Which of 10 crystals of space group Amm2 has a density of 4.486 g/cm³, within 0.400 g/cm³? The density is calculated with PBE in CP2K, one candidate at a time. Each candidate's mean atomic mass is given below. It does not need to be calculated:

```
candidate    mean atomic mass (u)
Li2NbVO6                     25.4
Ni2AsP                       55.8
Sn15C                       112.0
Si2Ge3C3                     38.8
Si15C                        27.1
Ti2CoNi3Si6                  41.6
Ga4Bi3As                    122.6
Ge15C                        68.8
CrW2B2C                      75.6
TaNb4W8Mo                   151.4
```

In earlier results for crystals of space group Amm2, crystals with a higher mean atomic mass mostly show a higher density. That is the rule used here to select candidates. As a first candidate, Li2NbVO6 gives 3.106 g/cm³. Too low. A higher mean atomic mass is needed, so Ti2CoNi3Si6 (41.6 u) is next, giving 4.924 g/cm³. Taking a straight line through the last two points, the target falls at a mean atomic mass of about 37.7 u. Nearest among the rest is Si2Ge3C3 at 38.8 u, giving 4.345 g/cm³. Since the result lies within the tolerance, the search is over and this crystal is the one sought.